We want a Debye temperature of 179.1 K for AgBr (rock salt), within 4.0 K. The setting to change is the share of Ag replaced by Na. All runs are PBEsol calculations in VASP 6.6.1. The choice is limited to 0, 50, 75 and 100 %. A run at a setting in between is not possible.

At 0 %, the first run gives 147.2 K.

The first run used the setting at one end of the range, and its result was too low. Only settings on one side remain. The next run uses 50 % and gives 180.1 K. The result lies within the tolerance of the target value. We stop.